We want the biaxial strain in the (001) plane that brings the mean nearest-neighbour distance of K3AuO (Pm-3m) to 2.7881 Å, allowing 0.0010 Å either way. Calculations with MACE-MPA-0+D3(BJ) in MACE settle this. The workflow supports runs at -1.5, -1, -0.5 and 0 % and at no other settings.

Our first run is at 0 % and gives 2.7980 Å.

The value so far is too high. Since stretching a crystal usually moves its atoms apart, the next setting to try is -0.5 %, which gave 2.7880 Å. The run at -0.5 % gives 2.7880 Å, which meets the target. The search took two runs.